The question addressed here is at which biaxial strain in the (0001) plane the band gap of WMoSe4 (P-6m2) reaches 1.800 eV, within 0.040 eV. It is answered by PBE0 calculations in PySCF 2.15.1. All values refer to crystal structures that had been relaxed with PBE+D3(BJ) in an earlier step. The set of settings at which runs are possible is limited to -1.5, 0, +1.5 and +3 %.

The search begins at +3 %, where the value is 1.696 eV.

The search began at an extreme of the available settings. The value obtained there was too low, which leaves only settings on one side. Of these, +1.5 % is taken next and gives 1.916 eV. The search ends without a suitable setting. Although 1.800 eV lies between the results for the adjacent settings +1.5 % and +3 %, both fall outside the tolerance. The nearer result is that for +3 %, 1.696 eV, and a straight line between the two reaches the target at about +2.3 %.